Among 13 crystals with the wurtzite structure, I searched for one whose minimum direct gap is 8.1 eV to within 0.1 eV. Each candidate was calculated separately with PBEsol in PySCF 2.15.1. Structural relaxation was done separately, with PBE, before these runs.

The table below lists the mean atomic mass of each candidate, which was already known.

| candidate | mean atomic mass (u) |
|---|---|
| SiC | 20 |
| CdTe | 120 |
| CdS | 72 |
| GaP | 50 |
| AlSb | 74 |
| InP | 73 |
| AlAs | 51 |
| BN | 12 |
| SiGe | 50 |
| BP | 21 |
| GaN | 42 |
| AlP | 29 |
| ZnTe | 96 |

To choose among the candidates, I rely on earlier results for crystals with the wurtzite structure, which show that those with a higher mean atomic mass mostly have a smaller minimum direct gap.

1. I started with AlP and obtained 2.3 eV.
2. To bring the value up, I picked BN, with a lower mean atomic mass (12 u), and got 8.1 eV.

This crystal is the one I was looking for.